## Search among crystals of space group P-4m2 for a target minimum direct gap

Starting from 11 crystals of space group P-4m2, candidates were calculated one by one with HSE06@PBE in GPAW 26.7.0 to find one with a minimum direct gap of 1.0 eV, within 0.1 eV. Relaxed structures were taken from prior PBEsol calculations.

The following table lists the mean atomic mass of each candidate, which was known before any calculation.

\begin{tabular}{lr}
\hline
candidate & mean atomic mass (u) \\
\hline
MgHgS2 & 72.25 \\
Zn4TeSeS2 & 66.53 \\
HfSiO4 & 45.10 \\
Y2I2NCl & 80.18 \\
Hf4Si2GeSnO16 & 50.73 \\
AlIn3P4 & 61.92 \\
MgZnS2 & 38.45 \\
ZrHf3Se8 & 104.87 \\
ZrSO & 46.43 \\
B2SbP & 43.59 \\
MgCdS2 & 50.21 \\
\hline
\end{tabular}

Among crystals of space group P-4m2, a higher mean atomic mass mostly went with a smaller minimum direct gap in earlier results, and the search made use of this.

The first calculation, for HfSiO4, gave a minimum direct gap of 4.1 eV. The result was above the target, and the next candidate was chosen with a higher mean atomic mass. This was Y2I2NCl (80.18 u), which gave 1.6 eV. This was too high, so a crystal with a higher mean atomic mass came next: ZrHf3Se8, with a mean atomic mass of 104.87 u. It gave 1.0 eV. After three runs, ZrHf3Se8 gave 1.0 eV, which met the target.